**Finding the biaxial strain in the (001) plane that gives ZrO2 (P4_2/mnm) the maximum zone-centre phonon frequency without LO shift we want**

We want to find the biaxial strain in the (001) plane at which ZrO2 (P4_2/mnm) has a maximum zone-centre phonon frequency without LO shift of 837.0 cm⁻¹, give or take 5.0 cm⁻¹. To get there, we run rigid-ion Morse in LAMMPS. Keep in mind that the choices are 0, +1.2, +2.4 and +3.6 %. We can't do a run at any other setting.

First try: 0 %, which gives 929.5 cm⁻¹.

Too high on the first try, and that was at the end of the range, so there is nothing further in that direction. We go to +2.4 %, which comes out at 867.5 cm⁻¹.

From a straight line through the last two runs, the target should be around +3.6 %. We run at +3.6 %, the nearest available setting, and get 837.4 cm⁻¹.

So we're within the tolerance, and that ends the search.

All the runs we just went through are collected below, in the order they were made.

```
strain (%)  max. phonon at Γ, no LO shift (cm⁻¹)
0                                          929.5
2.4                                        867.5
3.6                                        837.4
```